**Setting the mean nearest-neighbour distance of SnS2 (CdI2 type) by number of layers**

Target: a mean nearest-neighbour distance of 2.5852 Å, within 0.0005 Å, for SnS2 (CdI2 type). Setting varied: number of layers. Method: MACE-MPA-0+D3(BJ) in MACE 0.3.16. Calculations are available only at 1, 2, 3 and 4 layers.

A first calculation at 4 layers returns 2.5760 Å.

An extreme setting was tried first and returned a value below the target. The search continues on the one side left, with 3 layers, which gives 2.5764 Å.

That moved toward the target but fell short, so the search continues to 1 layer, which gives 2.5853 Å.

The value falls within the tolerance, and no further runs are needed.